# Finding a crystal with a chosen band gap among crystals that contain magnesium

We want a crystal with a band gap of 3.26 eV, give or take 0.20 eV, from a set of 11 crystals that contain magnesium. Each candidate gets its own LDA calculation in SIESTA. For reference, the table below gives the mean nearest-neighbour distance of the candidates, taken from earlier calculations.

```
candidate   structure  mean nearest-neighbour distance (Å)
Mg2PbP2         P-4m2                                2.689
MgZn2CdSe4       P3m1                                2.481
Mg3TeSeS         P3m1                                2.542
RbMg2AsSe       I-4m2                                2.658
MgZr3           Pm-3n                                2.855
Mg2CdC3N6        C2/m                                1.492
MgSb2          P2_1/m                                2.923
Mg2SiO4        spinel                                1.773
Mg4SiSnO8       F-43m                                1.868
Mg2BrCl3         P3m1                                2.519
Mg2PBr            R3m                                2.490
```

For crystals that contain magnesium, the mean nearest-neighbour distance and the band gap have mostly moved in opposite directions in earlier results. So we pick candidates with that in mind.

The search opens with MgSb2, whose band gap is 0.00 eV. The value falls short, so we pick Mg4SiSnO8, with a smaller mean nearest-neighbour distance of 1.868 Å. Its result is 3.19 eV. That matches 3.26 eV within the tolerance, so this is our crystal.